The question was at which biaxial strain in the (001) plane the volume per atom of GeO2 (rutile) reached 9.982 Å³, within 0.020 Å³. We answered it with PET-OMat-S calculations in UPET. We could run the calculations at 0, +0.75, +1.5 and +2.25 % and at no other settings.

First we tried +2.25 %. That gave 10.079 Å³. The current value was too high. The next step followed from the fact that stretching a crystal usually gives it more volume. We chose +1.5 %. It gave 9.970 Å³.

This was within the tolerance. The search stopped. By interpolation, exactly 9.982 Å³ corresponded to about +1.583 %.